We look for a crystal among 11 single layers whose electron affinity is 5.3 eV, to within 0.2 eV. Candidates are calculated one by one with rSCAN in GPAW 26.7.0. All crystal structures were first relaxed with LDA, and the calculations were then done on those structures. The table below lists the band gap of each candidate, taken from earlier calculations.

| candidate | band gap (eV) |
|---|---|
| ZrSe2 | 0.64 |
| FePTe3 | 0.40 |
| AlB3N4 | 4.60 |
| Sc2TeSe2 | 1.26 |
| Al3BN4 | 3.47 |
| AlBN2 | 3.77 |
| BN | 5.21 |
| AlN | 3.42 |
| Bi2TeSe2 | 1.52 |
| ZrS2 | 1.39 |
| PbO | 3.24 |

Among single layers, a larger band gap has mostly gone with a smaller electron affinity in earlier results. We use this to pick the next candidate.

For the first candidate, Bi2TeSe2, the electron affinity comes out as 4.6 eV. The value lies below the target. The next candidate, ZrSe2, has a smaller band gap of 0.64 eV and yields 5.2 eV. This crystal meets the target of 5.3 eV, and the search stops after two runs.